This study searches for the pressure that brings the band gap of Mg2Cd4Te3Se3 (P3m1) to 0.58 eV, to within 0.01 eV, using optB88-vdW calculations in CP2K 2026.2. Before these calculations, all structures were relaxed with PBEsol. Runs can be performed at 0, 1.5, 3 and 6 GPa, and at no settings in between.

The search begins at 0 GPa, with a result of 0.54 eV.
The opening run sat at one end of the available settings, and the value it produced was too low. The remaining candidates all lie on one side, so 1.5 GPa comes next. Its result is 0.60 eV.
Both neighbouring settings, 0 GPa and 1.5 GPa, miss the tolerance, although the target of 0.58 eV lies between their results. The search therefore reports 1.5 GPa as the closest, with 0.60 eV. Interpolating linearly between the two results gives an estimate of about 1.0 GPa.